Which biaxial strain in the (001) plane gives ScAl4InN6 (Cm) an in-plane stress of 5.6 GPa, to within 1.0 GPa? PBE runs in VASP settle this. Runs are possible only at the following settings: -3, -1.5, +1.5 and +3 %.

At +3 % the first run gives 9.2 GPa. So far the value is too high, and more stretching needs more tensile stress. Hence the next run uses +1.5 %. Result: 4.9 GPa. This lies within the tolerance of the target, so no further run is needed. Total: two runs.